The question is which of 13 crystals of three elements has an effective electron mass of 0.128 mₑ to within 0.010 mₑ. The effective electron mass is obtained candidate by candidate from vdW-DF2 calculations in SIESTA 5.4.2. All structures had been relaxed with PBE before the properties were calculated with a different method. Each candidate has already had its band gap calculated, and these earlier results are summarised below.

| candidate | band gap (eV) |
|---|---|
| Na3ICl2 (P-3m1) | 2.88 |
| Al5As3P2 (R3m) | 1.66 |
| Zn3P2O8 (C2/c) | 3.44 |
| Zn3CdO4 (Amm2) | 0.38 |
| Zn3Sb2O8 (C2/c) | 1.49 |
| MgZn3O4 (P-43m) | 1.60 |
| Zn3As2O8 (C2/c) | 2.25 |
| CrInO3 (R3c) | 1.16 |
| Sc5GaN6 (C2/m) | 0.41 |
| Ga5As2P3 (R3m) | 0.68 |
| MgCd3O4 (P-43m) | 0.55 |
| VCoSi (half-Heusler) | 0.56 |
| WSnO5 (Pmn2_1) | 0.86 |

Earlier results for crystals of three elements show that those with a larger band gap mostly have a larger effective electron mass, and we use this to guide the choice of the next candidate.

1. The search starts with VCoSi, for which the result is 0.343 mₑ.
2. The value is too high. A smaller band gap should help, so we take Zn3CdO4, whose band gap is 0.38 eV, and obtain 0.088 mₑ.
3. The value is too low. A larger band gap should help, so we take MgCd3O4, whose band gap is 0.55 eV, and obtain 0.125 mₑ.

We have therefore found the crystal in question and can stop here.